Finding the biaxial strain in the (010) plane that brings AlGaAsP (Pmm2) to a chosen density

At which biaxial strain in the (010) plane does the density of AlGaAsP (Pmm2) reach 3.728 g/cm³, within 0.010 g/cm³? Calculations with PBE in VASP 6.6.1 answer this. Each candidate setting must come from this list: -2.4, -1.2, 0, +1.2 and +2.4 %.

At 0 %, the calculation returns 3.790 g/cm³. So far the result is too high, and physics points the way: stretching a crystal usually lowers its density. The search therefore tries +1.2 % and obtains 3.724 g/cm³. That is within the tolerance, so the search stops here.